The task is to find the biaxial strain in the (001) plane at which SiO2 (rutile) has a static permittivity of 11.1, within 0.1. For this, calculations are made with PBEsol in VASP. The choice of settings is limited, since a run can be set up only at -0.75, 0, +0.75 and +1.5 %.

To begin with, a calculation is made at 0 %. It gives 10.6.

So far the value is too low. One run is not enough to show which way to go, so the calculation is repeated at +0.75 %, giving 11.1.

The difference from the target, 11.1, is now within the tolerance, so the search can be ended.